A crystal with a mean nearest-neighbour distance of 2.24 Å, to within 0.03 Å, is to be found among 13 crystals of space group Imm2. Each candidate is calculated in turn with PET-OMAD-S in UPET 0.3.1.

Below, the mean atomic mass, already known for every candidate, is listed.

| candidate | mean atomic mass (u) |
|---|---|
| Al2Ga3Sb4P | 78.11 |
| CsKAgBiI5Br | 120.33 |
| YScAlN3 | 33.81 |
| Nb6AsP5 | 65.60 |
| Y2Sc4AlN7 | 34.48 |
| TaNb5P6 | 69.28 |
| Ti2WCN2 | 53.27 |
| Cd2HgTe2S | 118.78 |
| CsRbGeI5Br | 111.71 |
| Si2GeSn3N8 | 42.64 |
| SiGe | 50.36 |
| TaNbBi2 | 172.95 |
| AlInBAs3 | 62.90 |

Among crystals of space group Imm2, a higher mean atomic mass has mostly been found together with a larger mean nearest-neighbour distance in earlier results, and the selection was guided accordingly.

1. The search begins with TaNb5P6, which gives 2.52 Å.
2. With the result too high, Y2Sc4AlN7 is taken next, as its mean atomic mass of 34.48 u is lower. It gives 2.22 Å.

The target of 2.24 Å is matched within the tolerance by this crystal, and the search was closed after two runs.